At which strain along [001] under uniaxial stress does the density of BaZrO3 (cubic perovskite) come to 6.139 g/cm³, within 0.006 g/cm³? This was answered with rigid-ion Morse calculations in LAMMPS. Runs were possible only at 0, +0.75, +1.5 and +2.25 %.

The search started at 0 %, which gave 6.215 g/cm³. The value so far was too high. Since stretching a crystal usually lowers its density, the next run used +1.5 %, which gave 6.155 g/cm³. A linear estimate from the last two runs put the target near +1.90 %. The run at +2.25 %, the closest setting available, gave 6.125 g/cm³. No available setting satisfied the tolerance. The two neighbouring runs, +1.5 % and +2.25 %, enclosed 6.139 g/cm³ between them. The nearer result belonged to +2.25 % (6.125 g/cm³), and linear interpolation indicated about +1.90 %.